Target: a substitution energy of 0.6 eV, within 0.1 eV. Candidates: 12 germanium-doped crystals that contain arsenic. Method: r2SCAN in VASP 6.6.1, one calculation at a time.

We start from known values. Earlier calculations give the following change in volume per atom for the candidates:

```
candidate  crystal structure                      defect  change in volume (%)
Ga4SbAsP2               Amm2  Ge-doped, cell of 32 atoms                 -0.06
Cu3AsS4                P-43m  Ge-doped, cell of 32 atoms                 -0.43
Al2BAs3                 P3m1  Ge-doped, cell of 36 atoms                  2.66
Al2AsP                   R3m  Ge-doped, cell of 28 atoms                  0.73
ZrCuSiAs              P4/nmm  Ge-doped, cell of 32 atoms                 -0.27
AlInSbAs                 R3m  Ge-doped, cell of 28 atoms                  0.93
GaB5As3P3               P3m1  Ge-doped, cell of 36 atoms                  3.35
V6SiAs                  Pm-3  Ge-doped, cell of 32 atoms                  0.20
GaIn3As4                Amm2  Ge-doped, cell of 32 atoms                  0.08
AlGaSbAs                 R3m  Ge-doped, cell of 28 atoms                  0.92
Ag3AsS4                P-43m  Ge-doped, cell of 32 atoms                 -0.41
SrAl2GaAs               P3m1  Ge-doped, cell of 30 atoms                 -0.35
```

Earlier results for germanium-doped crystals that contain arsenic show a trend. Those with a larger change in volume per atom mostly have a higher substitution energy. This guides the choice.

For Ge-doped Cu3AsS4, the first candidate, the calculation gives -1.2 eV.

The value falls short. The choice moves to a larger change in volume per atom: Ge-doped AlInSbAs, at 0.93 %. It gives 1.6 eV.

Linear estimate from the last two results: a change in volume per atom of about 0.44 %. The nearest remaining candidate is Ge-doped V6SiAs (0.20 %). Result: 0.6 eV.

The tolerance is met, so this is the crystal we wanted.